# A target transverse speed of sound among crystals of space group Immm

The aim is to find, among 13 crystals of space group Immm, one with a transverse speed of sound of 4.790 km/s to within 0.100 km/s. Each candidate was calculated in turn with MACE-MPA-0 in MACE 0.3.16.

The mean atomic mass is already known for each candidate:

| candidate | mean atomic mass (u) |
|---|---|
| CoRu2Si6 | 47.7 |
| TaBi2SbO8 | 70.7 |
| Mg2NiO3 | 25.9 |
| Ni2Au | 104.8 |
| Ti2TaNbO8 | 41.5 |
| Ti4VCN4 | 31.0 |
| Li2PtO2 | 48.2 |
| Ce2HfO6 | 61.6 |
| MgPb2Se2S | 104.8 |
| YSc2Sb3 | 90.7 |
| Cu4Pt | 89.9 |
| Ta3NbAl4O16 | 41.7 |
| Ta2NbC3 | 81.8 |

For crystals of space group Immm, earlier results show that a higher mean atomic mass mostly goes with a lower transverse speed of sound. The choice of candidate follows this.

We began with TaBi2SbO8, which gives 2.734 km/s.

Below the target, hence a lower mean atomic mass: Mg2NiO3, with 25.9 u, gives 4.768 km/s.

This meets the target of 4.790 km/s, so it is the crystal in question.